### Screen of crystals of space group Cmce by volume per atom

For 10 crystals of space group Cmce, the question is which one has a volume per atom of 21.9 Å³, give or take 0.4 Å³. The volume per atom of each candidate is calculated in turn with LDA in SIESTA 5.4.2. For each candidate, the table gives the mean atomic mass, which is known beforehand.

```
candidate  mean atomic mass (u)
PtGe2                    113.45
CoGe2                     68.06
Ga                        69.72
Li3InO2                   27.94
NiGe2                     67.98
PdGe2                     83.89
Sb                       121.76
Ca2TaO4                   46.44
RuGe2                     82.11
Ca2IrO4                   48.05
```

Within crystals of space group Cmce, earlier results point to a larger volume per atom for those with a higher mean atomic mass, in most cases. This serves as a guide in the search.

1. First in line is Ca2TaO4, with a volume per atom of 12.6 Å³.
2. Too low. The search turns to RuGe2, whose mean atomic mass of 82.11 u is higher, and finds 15.9 Å³.
3. With the result too low, PtGe2 follows, having a higher mean atomic mass of 113.45 u. It gives 17.2 Å³.
4. Since the value is below the target, a candidate with a higher mean atomic mass is chosen: Sb, at 121.76 u. Its result is 29.3 Å³.

The search closes here with no crystal found, after four runs. Expected range for mean atomic mass, from the results and the search rule: 113.45 u to 121.76 u. No candidate that is still untried lies within it. Closest result: 17.2 Å³, for PtGe2.